The question here is which of the 11 films with (311) faces comes to a surface energy of 1.0 J/m², to within 0.1 J/m². Calculations are done one candidate at a time, with EAM in LAMMPS 22 Jul 2025. Previous calculations supply the mean nearest-neighbour distance of each candidate, shown in the table that follows.

| candidate | crystal structure | film | mean nearest-neighbour distance (Å) |
|---|---|---|---|
| Ni(311) | fcc | 9.4 Å | 2.45 |
| Ru(311) | fcc | 9.2 Å | 2.68 |
| W(311) | bcc | 13.9 Å | 2.69 |
| Au(311) | fcc | 6.2 Å | 2.69 |
| Ag(311) | fcc | 12.5 Å | 2.85 |
| Al(311) | fcc | 10.9 Å | 2.84 |
| CuAu3(311) | Cu3Au type | 4.8 Å | 2.52 |
| Cu(311) | fcc | 4.3 Å | 2.46 |
| Nb(311) | bcc | 4.0 Å | 2.50 |
| FeNi3(311) | Cu3Au type | 6.3 Å | 2.42 |
| Mg(311) | fcc | 9.5 Å | 3.15 |

For films with (311) faces, earlier results link a larger mean nearest-neighbour distance to a lower surface energy in most cases, so candidates were chosen with this in mind.

First candidate: W(311), 2.9 J/m². Too high. Moving to a larger mean nearest-neighbour distance, the search takes Mg(311), at 3.15 Å, which returns 0.4 J/m². The value is below the target, so Ag(311) is chosen for its smaller mean nearest-neighbour distance of 2.85 Å. Its result is 0.8 J/m². As the result falls short of the target, the next candidate has a smaller mean nearest-neighbour distance. Al(311) (2.84 Å) yields 1.0 J/m². This crystal meets the target within the tolerance, and the search finished after four runs.